Crystals that contain iridium: screening by longitudinal speed of sound

Candidates are 16 crystals that contain iridium. Want longitudinal speed of sound at 5.59 km/s, within 0.10 km/s. SevenNet-l3i5 in SevenNet 0.13.0, one at a time.

The table lists the mean nearest-neighbour distance for each candidate. These values come from earlier calculations.

```
candidate         structure  mean nearest-neighbour distance (Å)
Ni2Pt7Ir                 Cm                                2.669
CuIr              NiAs type                                2.667
Ca2Ir2SO5                Cm                                2.136
Mn2HgIr4Ge             R-3m                                2.593
NbIr2RuO8              Imm2                                1.997
TaCuIr2              P4/mmm                                2.708
Co5Ir                  C2/m                                2.488
Al12Ni2Rh6IrRu3        Fmm2                                2.567
AlIrO4               I4_1md                                1.905
TiCoIr                 Imma                                2.538
NiIr3            Cu3Au type                                2.681
ZrIr3B2              P6/mmm                                2.363
Ta2IrW              Heusler                                2.783
AlCu2Ir                Cmmm                                2.534
CoNi2IrSi4               Pm                                2.309
Ti2MnIr              P4/mmm                                2.645
```

We pick using a trend seen before in crystals that contain iridium. Those with a larger mean nearest-neighbour distance mostly have a lower longitudinal speed of sound. The trend is not assumed beyond crystals that contain iridium. NiIr3 first. Result: 4.93 km/s. This is below the target, so a crystal with a smaller mean nearest-neighbour distance is next: Co5Ir, with 2.488 Å. It gives 5.42 km/s. Linear estimate for mean nearest-neighbour distance: 2.421 Å. ZrIr3B2 is closest among those left, with 2.363 Å. Value 5.12 km/s. ZrIr3B2 does not follow the rule. Other factors besides mean nearest-neighbour distance matter. Going on. Under target, so smaller mean nearest-neighbour distance next. Candidate CoNi2IrSi4, mean nearest-neighbour distance 2.309 Å. Result: 5.55 km/s. This is the one. We stop here.